Selecting one of the crystals that contain gallium by its Young's modulus

To find which of 9 crystals that contain gallium has a Young's modulus of 84.8 GPa within 3.0 GPa, I calculated the candidates one by one with PET-MAD-S 1.6 in UPET.

Earlier calculations provide the formation energy for each candidate, as listed in the following table.

```
candidate    structure  formation energy (eV/atom)
AlGaBiN           Pmm2                       -0.13
Al3GaPN3            P1                       -1.00
GaTlAsP            R3m                       -0.11
Al2GaIn2As5        R3m                       -0.46
AlGa5As2N4        P3m1                       -0.34
Al3Ga3AsP5        P3m1                       -0.60
GaIn5P6             Cm                       -0.39
GaIn3SbP3           Pm                       -0.29
AlGaIn4P6           Cm                       -0.44
```

Among crystals that contain gallium, a higher formation energy has mostly gone with a lower Young's modulus in earlier results, and I chose candidates accordingly. The Young's modulus of Al3Ga3AsP5, the first candidate, is 118.2 GPa. Since the result exceeds the target, the next candidate has a higher formation energy. I took AlGaIn4P6 (-0.44 eV/atom) and obtained 92.5 GPa. Drawing a straight line through the two most recent results gives a formation energy of roughly -0.39 eV/atom. I therefore calculated GaIn5P6 (-0.39 eV/atom), the nearest candidate left, and obtained 85.6 GPa. With this result, the crystal meets the target value 84.8 GPa, and no further candidates were needed.